Adjusting the pressure to set the lattice parameter b of TiSi2O6 (C222)

We want to find the pressure at which TiSi2O6 (C222) has a lattice parameter b of 9.358 Å, give or take 0.010 Å. The runs use PBEsol in VASP 6.6.1. We can run the calculation at 0, 2, 4 and 6 GPa, and at no other setting.

The first run, at 0 GPa, gives 9.434 Å. The result so far is too high, and pressure usually shortens the lattice parameters. On that basis the search continues with 2 GPa, which returns 9.357 Å. The search stops at 2 GPa, where the result of 9.357 Å meets the target. It took two runs in all.